### Minimum optical phonon frequency across crystals that contain magnesium: search for a target value

Using MACE 0.3.16 with MACE-MPA-0+D3(BJ), candidates from 10 crystals that contain magnesium are calculated one by one until one has a minimum optical phonon frequency of 162.5 cm⁻¹ within 5.0 cm⁻¹. Known values of mean atomic mass for the candidates are as follows.

| candidate | structure | mean atomic mass (u) |
|---|---|---|
| Mg2Cd4Te3Se3 | P3m1 | 93 |
| Mg2AlAgSe4 | I-42m | 62 |
| Mg2ZnTe2S | P3m1 | 67 |
| MgHfO3 | P4mm | 50 |
| MgSn3O4 | Amm2 | 56 |
| MgScGaO4 | Imma | 29 |
| MgSiSb2O8 | Amm2 | 35 |
| Mg2ZnCl6 | C2/m | 36 |
| MgZnSi2O6 | R3 | 24 |
| MgSiO3 | C2/m | 20 |

Guiding the choice is a trend from earlier results for crystals that contain magnesium: those with a higher mean atomic mass mostly have a lower minimum optical phonon frequency.

Starting with MgScGaO4 gives 112.9 cm⁻¹. That is too low, so a crystal with a lower mean atomic mass is next: MgSiO3, whose mean atomic mass is 20 u. It gives 165.0 cm⁻¹. With a result matching 162.5 cm⁻¹, this crystal is the one looked for. It took two runs.